Among 13 crystals of two elements, which one reaches a band gap of 7.1 eV, within 0.3 eV? We calculate the band gap with r2SCAN in the unnamed plane-wave code, candidate by candidate. Previous calculations already give one property for each candidate. That property is the shortest interatomic distance. The table shows it.

| candidate | shortest distance (Å) |
|---|---|
| FeGe2 (I4/mcm) | 2.457 |
| ZnS (wurtzite) | 2.333 |
| Ga2O3 (corundum) | 1.925 |
| FeNi3 (Cu3Au type) | 2.485 |
| NbAs (I4_1md) | 2.624 |
| LiH (rock salt) | 2.003 |
| Ni2Ge (P6_3/mmc) | 2.298 |
| ZnCu (CsCl type) | 2.528 |
| ZnO (wurtzite) | 1.970 |
| CaF2 (fluorite) | 2.355 |
| SiO2 (P3_121) | 1.612 |
| Al2O3 (corundum) | 1.856 |
| VSi2 (P6_422) | 2.465 |

Among crystals of two elements, a larger shortest interatomic distance mostly goes with a smaller band gap. Earlier results show this. It guides which candidate to try next.

We calculate ZnS first. Its band gap is 2.8 eV. Too low. The next choice is Al2O3, whose shortest interatomic distance is smaller, at 1.856 Å. Its result is 7.1 eV. This crystal is the one sought. The search took two runs.